We want the pressure at which RuAs2 (Pnnm) has a maximum zone-centre phonon frequency without LO shift of 311.71 cm⁻¹. A tolerance of 2.00 cm⁻¹ is allowed. The runs use r2SCAN in VASP. Only 0, 4, 8 and 16 GPa can be used as settings.

First run: 0 GPa. Result: 303.03 cm⁻¹. As the first run was made at an end of the range and fell short, there is just one direction left to explore. Trying 8 GPa gives 321.47 cm⁻¹. From the last two runs, a linear estimate gives about 3.8 GPa. The closest setting we can use is 4 GPa. This gives 312.68 cm⁻¹. The tolerance is met, and no further run is needed.